## Biaxial strain in the (11-20) plane required for a given density in TiCoGe (P-62m)

At what biaxial strain in the (11-20) plane does the density of TiCoGe (P-62m) come to 7.305 g/cm³, within 0.010 g/cm³? Calculations with PBE in Quantum ESPRESSO 7.5 answer this. The runs are restricted to -1.2, 0, +1.2 and +2.4 %.

Run one, at 0 %, gives 7.211 g/cm³.

With the current value too low, the search moves to −1.2 %, because stretching a crystal usually lowers its density. This setting gives 7.304 g/cm³.

As this lies within the tolerance, no further runs are needed. The search took two runs.